Searching crystals of four elements for a chosen band gap

Which of 10 crystals of four elements has a band gap of 1.90 eV, within 0.07 eV? The band gap is calculated with LDA in Quantum ESPRESSO 7.5, one candidate at a time. The crystal structures were relaxed beforehand with PBEsol. The mean atomic mass of every candidate is known beforehand:

| candidate | mean atomic mass (u) |
|---|---|
| MgZrAl2O6 (P4/mmm) | 27 |
| MnFeNiPt (R3m) | 91 |
| AlFePtRh (Pmmm) | 95 |
| ZnAlPS (R3m) | 39 |
| MgZnTl2H6 (Fm-3m) | 50 |
| Al2GaSb2As (Cm) | 74 |
| AlGa2InP4 (Amm2) | 51 |
| TiNb2CN2 (P-6m2) | 46 |
| CrFePdPt (Pmm2) | 102 |
| Au2SnPbTe4 (I-4) | 154 |

Among crystals of four elements, a higher mean atomic mass mostly goes with a smaller band gap, according to earlier results. The search uses this as a guide. For a start, TiNb2CN2 is taken. Its band gap is 0.00 eV. The value lies below the target, so the next candidate needs a lower mean atomic mass. MgZrAl2O6, with 27 u, gives 1.94 eV. The result meets the target value 1.90 eV. This crystal is the one sought, found after two runs.